**Selecting from crystals that contain germanium by effective electron mass**

Among 15 crystals that contain germanium, one with an effective electron mass of 0.40 mₑ is sought. The tolerance is 0.02 mₑ. Candidates are calculated one after another with SCAN in VASP. Atomic positions and cells were relaxed beforehand with r2SCAN. The table shows the band gap for each candidate. These values were obtained in earlier calculations.

| candidate | band gap (eV) |
|---|---|
| Ca2GeO4 (Pbam) | 3.31 |
| ZrGeO4 (P-4m2) | 1.55 |
| SiGeO4 (Pmma) | 4.69 |
| Si3Ge2PbN8 (Pm) | 1.73 |
| Ge3Sb2Te3Se3 (Cm) | 0.44 |
| Si3GeO8 (C2) | 5.48 |
| HfSi2GeO8 (Pmmm) | 2.25 |
| HfSiGeO6 (P2) | 4.96 |
| HfGe4SnO8 (P2/m) | 1.83 |
| ZrSiGeO6 (P2) | 5.06 |
| LaGeNO2 (I2_12_12_1) | 0.36 |
| SiGe2SnO8 (Pmmn) | 2.45 |
| Ge3PbO8 (C2/m) | 0.83 |
| SiGe3Sn2N8 (Pm) | 1.81 |
| Ga8GeSnO16 (P-1) | 2.73 |

Within crystals that contain germanium, the effective electron mass is mostly larger where the band gap is larger. This rule from earlier results directs the search. Candidate 1 is Si3GeO8, with an effective electron mass of 0.57 mₑ. This is above the target. The next crystal is Ca2GeO4, whose band gap of 3.31 eV is smaller. It gives 0.40 mₑ. This value is close enough to the target. No further crystal is checked.